We determine at what share of Si replaced by Ge the formation energy of CoNi2Si6 (Immm) comes to −0.19 eV/atom within a tolerance of 0.01 eV/atom. The calculations are carried out with PBE in GPAW. The setup permits computations at 0, 33.3, 50, 83.3 and 100 %, and no further settings are included in the series.

A first calculation at 33.3 % gives a value of −0.30 eV/atom. Because the value is too low and the direction of the change is not yet known, a second calculation is carried out at 50 %, giving −0.25 eV/atom.

A linear estimate based on the two latest runs puts the target near 70 %. Running at 83.3 %, the nearest available setting, we obtain −0.20 eV/atom. Since this falls inside the tolerance, the search ends, after three runs in total.

The following table gives every run of the procedure in the sequence in which it was performed.

```
share replaced (%)  formation energy (eV/atom)
33.3                                     −0.30
50                                       −0.25
83.3                                     −0.20
```